Search among 12 crystals of three elements for a mean nearest-neighbour distance of 2.4336 Å, within 0.0200 Å. Method: GFN1-xTB in tblite, one candidate per run.

Candidates and their known mean atomic mass:

| candidate | mean atomic mass (u) |
|---|---|
| Al3Ga2P5 (I-4m2) | 38 |
| TiGe3C4 (P3m1) | 39 |
| Ti3VC4 (I4/mmm) | 30 |
| In7As5P2 (R3m) | 89 |
| Al2AsP (Ima2) | 40 |
| AlGa7As8 (P3m1) | 70 |
| Si4PbC5 (I-4) | 38 |
| Si6GeSn (P1) | 45 |
| Ga5InP6 (Cm) | 54 |
| ZrTi7N8 (C2/m) | 34 |
| Ti6CN5 (C2/m) | 31 |
| AlB3P4 (Imm2) | 23 |

Guide for the choice: in earlier results on crystals of three elements, those with a higher mean atomic mass mostly had a larger mean nearest-neighbour distance.

The search begins with AlB3P4, which gives 1.9551 Å.

That is too low. Next comes a crystal with a higher mean atomic mass: Ga5InP6, at 54 u. It gives 2.4386 Å.

This is the crystal that was sought. The search ends.